For Ti2TaNbO8 (Pm), what biaxial strain in the (100) plane gives a volume per atom of 11.12 Å³ within 0.01 Å³? Calculations with PBEsol, done in VASP, will tell us. The calculations can only be run at the following settings: 0, +0.8, +1.6 and +2.4 %.

We begin at 0 % and obtain 11.06 Å³. The result so far is too low. Since stretching a crystal usually gives it more volume, the next setting should lie on the side that corrects this, so we ran +1.6 %, which gave 11.17 Å³. From a linear estimate based on the last two runs, about +0.87 % should reach the target. The closest setting available is +0.8 %, giving 11.12 Å³. The value is within the tolerance, which completes the search after three runs.